Calculations with r2SCAN in the unnamed plane-wave code were used to find the share of Cd replaced by Mg at which the volume per atom of CdSe (zinc blende) is 27.495 Å³, within 0.100 Å³. There are no runs outside 0, 33.3, 50, 83.3 and 100 %, so intermediate settings cannot be checked.

I began at 0 % and got 28.841 Å³. Too high at the extreme setting means the remaining settings are all on one side. The next run uses 33.3 % and returns 27.945 Å³. From a linear estimate the target lies at about 50 %, so next is 50 %, the closest available. It gives 27.515 Å³. This meets the target within the tolerance. Total: three runs.